One candidate at a time, HSE06 calculations in VASP are used to find which of 9 crystals that contain nitrogen reaches a minimum direct gap of 0.522 eV, to within 0.090 eV. The calculations used structures previously relaxed with r2SCAN. The candidates are listed with their known mean atomic masses:

```
candidate	structure	mean atomic mass (u)
Si2PN3	P2_1	21.53
Sc5AlN6	C2/m	27.98
GaAlN2	Pmn2_1	31.18
Al2GaInN4	Amm2	36.82
Ga5P4N	Imm2	48.65
ZnGaNO	Pmc2_1	41.28
Ca2AuN	R3m	72.78
In5AsP3N	Imm2	75.60
GaInN2	R-3m	53.14
```

Among crystals that contain nitrogen, earlier results indicate that a higher mean atomic mass mostly goes with a smaller minimum direct gap. The choice of candidates was guided by this.

GaAlN2 is calculated first: 4.278 eV. This is too high, so a crystal with a higher mean atomic mass is taken next: In5AsP3N, with 75.60 u. It gives 0.524 eV. This crystal is the one sought, and the search ends here.